## Selecting among crystals with the Heusler structure by density

We look for a crystal with a density of 9.42 g/cm³, within 0.20 g/cm³, among 12 crystals with the Heusler structure. Candidates are calculated one at a time with PET-OMat-S, using UPET 0.3.1.

Each candidate's mean atomic mass is already available and is shown in the table below.

| candidate | mean atomic mass (u) |
|---|---|
| AlFe2W | 80.6 |
| Al2CoIr | 76.3 |
| Ti2RuRe | 95.8 |
| TiV2W | 83.4 |
| Ta2InMo | 143.2 |
| AlCo2Ru | 61.5 |
| InNi2Ge | 76.2 |
| MnPt2Sb | 141.7 |
| Ru2ReSi | 104.1 |
| NdSmZn2 | 106.3 |
| Al2AgPd | 67.1 |
| MnRu2Si | 71.3 |

Among crystals with the Heusler structure, a higher mean atomic mass has mostly gone together with a higher density in earlier results, and the search uses this to choose the next candidate. A first calculation for Ta2InMo gives a density of 13.05 g/cm³. Since the value is too high, the next choice is Ti2RuRe, with a lower mean atomic mass of 95.8 u. The result is 10.68 g/cm³. A linear estimate from the last two results places the target near a mean atomic mass of 70.6 u. The closest remaining candidate is MnRu2Si (71.3 u), which gives 9.20 g/cm³. A linear estimate puts the target at a mean atomic mass of about 74.9 u. Of the remaining crystals, InNi2Ge comes closest with 76.2 u, and its calculation gives 8.81 g/cm³. For InNi2Ge, the value moved away from the target rather than toward it. The mean atomic mass is therefore not all that counts, and the search goes on. Since the value is too low, the next choice is TiV2W, with a higher mean atomic mass of 83.4 u. The result is 9.32 g/cm³. This crystal meets the requirement, and the search ends here.